The share of N replaced by O at which ScAl3N4 (Pm-3m) attains a chosen lattice parameter a

We next determine the share of N replaced by O that gives ScAl3N4 (Pm-3m) a lattice parameter a of 4.269 Å, within 0.002 Å, through a series of PET-OMat-S calculations in UPET 0.3.1. Runs are available at 0, 6.25, 12.5 and 25 % and at no other settings.

At 0 %, the starting point, the result is 4.219 Å. Because the first run was already at a limit of the range and came out too low, the remaining choices all fall on one side. 6.25 % was next in line and produced 4.220 Å.

Since the previous step had not gone far enough, we moved further in the same direction, to 25 %, which gives 4.268 Å. This is close enough to 4.269 Å to satisfy the tolerance, and the search stops at this point.